**Controlling the band gap of Si2GeO6 (C222) with the pressure: a worked exercise**

The task is to find the pressure that brings the band gap of Si2GeO6 (C222) to 4.594 eV, within 0.008 eV. Each run is a calculation with PBE in GPAW. Runs are possible only at the settings 0, 2, 4, 6 and 8 GPa.

At 0 GPa, the calculation gives 4.306 eV. A first result below the target at the outermost setting leaves only one direction open. The search therefore turns to 4 GPa and finds 4.506 eV. A linear estimate from the last two runs gives about 5.8 GPa. The nearest setting we can use is 6 GPa. There the value is 4.572 eV. That step was in the right direction, but too short. The next run is at 8 GPa. It yields 4.614 eV. Look at the neighbouring settings 6 GPa and 8 GPa. Their results bracket 4.594 eV. Both miss the tolerance. The best available choice is 8 GPa, at 4.614 eV. Interpolating linearly gives an estimate of about 7.0 GPa.